I want the strain along the line at right angles to a shortest lattice vector under uniaxial stress at which In6TeSe4S (single layer) has a minimum direct gap of 1.455 eV, to within 0.010 eV. To find it, I run PBEsol calculations in GPAW. The geometries come from a prior relaxation with r2SCAN. Only the following settings can be computed: 0, +0.8, +1.6 and +3.2 %.

The first run, at 0 %, gives 1.505 eV. Starting from the extreme setting gave a value that is too high, so I move inward to +0.8 %. The result is 1.454 eV. The result lies within the tolerance, and I end the search. Interpolating between the runs, I would expect exactly 1.455 eV at about +0.784 %.